This search looks for the biaxial strain in the (001) plane that brings the volume per atom of Hf3TiN4 (Pm-3m) to 11.861 Å³ within 0.040 Å³. All runs use PBE in GPAW 26.7.0. The available settings were limited to -1.5, 0, +1.5 and +3 %.

Starting at 0 %, the calculation gives 11.334 Å³. With the value too low, the choice of the next setting follows from the fact that stretching a crystal usually gives it more volume. It is +3 %, with a result of 11.869 Å³. This is within the tolerance, and the search ends after two runs. By interpolating between the runs, the setting that gives exactly 11.861 Å³ comes to about +2.96 %.